### Al2SbAs (R3m): adjusting thickness of a film with (11-20) faces to reach a set ionisation energy

This search aimed to find the thickness of a film with (11-20) faces that brings the ionisation energy of Al2SbAs (R3m) to 5.12 eV, within 0.01 eV. All runs used LDA in GPAW. The possible settings were 6.2, 10.4, 14.6 and 18.7 Å, and runs were restricted to these.

At 6.2 Å, the first calculation gave 5.26 eV.

After the first run at the end of the range gave too high a value, the only settings left were on one side of it. We ran 14.6 Å next. The result was 5.11 eV.

It lay within the tolerance, and the search stopped there.